The question was which of 9 crystals that contain arsenic had a band gap of 2.437 eV, within 0.100 eV. The band gap was calculated for one candidate at a time with PBE0@PBE in GPAW. Before these calculations, all structures had been relaxed with PBEsol. The candidates are listed below with their known mean atomic mass.

| candidate | structure | mean atomic mass (u) |
|---|---|---|
| GaAsO4 | P3_121 | 35 |
| GaInAsP | P3m1 | 73 |
| AlGaB2As4 | P-42m | 52 |
| Al3AsP2 | Cm | 36 |
| K2NaGaAs2 | Ibam | 53 |
| AlGa3As3P | R3m | 61 |
| Ga2AsP | F-43m | 61 |
| BAs | wurtzite | 43 |
| CsCdAs3O6 | R3 | 51 |

In earlier results for crystals that contain arsenic, those with a higher mean atomic mass tended to have a smaller band gap. Candidates were chosen with this in mind. Al3AsP2 was calculated first. Its band gap was 3.104 eV. The value lay above the target, so BAs, with a higher mean atomic mass (43 u), followed. It gave 2.404 eV. The search ended here, since this was the crystal that had been sought.